**Search for a target maximum zone-centre phonon frequency without LO shift among crystals of space group Cmmm**

This section searches 12 crystals of space group Cmmm for a maximum zone-centre phonon frequency without LO shift of 1002 cm⁻¹, with a tolerance of 10 cm⁻¹. The maximum zone-centre phonon frequency without LO shift of each candidate is computed in turn with LAMMPS 22 Jul 2025 at the rigid-ion Morse level. Values of the bulk modulus from earlier calculations are available for the candidates and are summarised below.

| candidate | bulk modulus (GPa) |
|---|---|
| BaSr2Zr3O9 | 181.0 |
| Sr3ZrSn2O9 | 163.2 |
| ZrSnO4 | 236.4 |
| Ba3Ti2SnO9 | 159.6 |
| ZrSiO4 | 286.2 |
| ZrGeO4 | 274.6 |
| Ba2SrZr3O9 | 180.7 |
| Ba2SrSn3O9 | 154.2 |
| SrCaZr2O6 | 169.8 |
| Ba2CaTi3O9 | 166.3 |
| Ba4SrZr5O15 | 180.5 |
| SiGeO4 | 294.7 |

For crystals of space group Cmmm, earlier results indicate that the maximum zone-centre phonon frequency without LO shift is mostly higher when the bulk modulus is higher. This rule guided the next choice.

The first calculation is for Ba2CaTi3O9 and gives 734 cm⁻¹.

The result is too low, so a crystal with a higher bulk modulus is chosen next: SiGeO4, with 294.7 GPa. It gives 1003 cm⁻¹.

This is the crystal being searched for, and the search ends after two runs.